The aim is to find the pressure at which the lattice parameter a of ScAl2BiO6 (I-42m) reaches 5.1224 Å, to within 0.0030 Å. The lattice parameter a is calculated with LDA in VASP. Calculations are available only at the following settings: 0, 2, 4 and 8 GPa.

At 0 GPa, the first run yields 5.1399 Å. Because pressure usually shortens the lattice parameters, a value that is too high points the search towards 2 GPa, where the result is 5.1214 Å.

As this falls within the tolerance, the search is complete. By interpolation, the value would be exactly 5.1224 Å at about 1.89 GPa.